Finding the right strain along [1-100] under uniaxial stress for a chosen volume per atom in Cs2TiF6 (P-3m1)

We want the strain along [1-100] under uniaxial stress at which Cs2TiF6 (P-3m1) has a volume per atom of 18.19 Å³, to within 0.01 Å³, and we find it with PBEsol calculations in GPAW. Results can be obtained for -2.4, -1.2, 0, +1.2 and +2.4 % and nothing in between.

A first calculation at 0 % yields 18.12 Å³.

With the current value too low, we can use a simple physical fact. Stretching a crystal usually gives it more volume. Following this, the search moves to +1.2 % and obtains 18.19 Å³. This meets the target of 18.19 Å³ within the tolerance, so no further runs are needed. In all, the search took two runs.